Progress on matching a set band gap among crystals of three elements

We have been working through 10 crystals of three elements to find one with a band gap of 2.73 eV, within 0.10 eV, by calculating the band gap of each candidate in turn with HSE06 in VASP 6.6.1. Structural relaxation had already been carried out with r2SCAN before these values were calculated.

For each candidate we already had the mean atomic mass, as shown in the following table.

\begin{tabular}{lrr}
\hline
candidate & structure & mean atomic mass (u) \\
\hline
BaMg2P2 & I4/mmm & 49.6 \\
NaCoO2 & R-3m & 28.5 \\
NiIrGe2 & Pmc2\_1 & 99.0 \\
NaCuI2 & R-3m & 85.1 \\
Sn2SO3 & R-3m & 52.9 \\
TaRuBi & half-Heusler & 163.7 \\
GeSnO4 & Pmmm & 42.6 \\
BaMg2Sb2 & P-3m1 & 85.9 \\
Mg3SeS2 & P3m1 & 36.0 \\
NaLi2P & Heusler & 17.0 \\
\hline
\end{tabular}

Within crystals of three elements, earlier results show the mean atomic mass and the band gap moving in opposite directions for the most part, with a higher mean atomic mass mostly meaning a smaller band gap, and this informed the order of the search.

We began with BaMg2Sb2 and obtained a band gap of 1.37 eV. That was lower than wanted, so the search continued with GeSnO4, which has a lower mean atomic mass at 42.6 u. Its result was 2.74 eV. With this result the sought crystal had been found, and no further candidates were examined.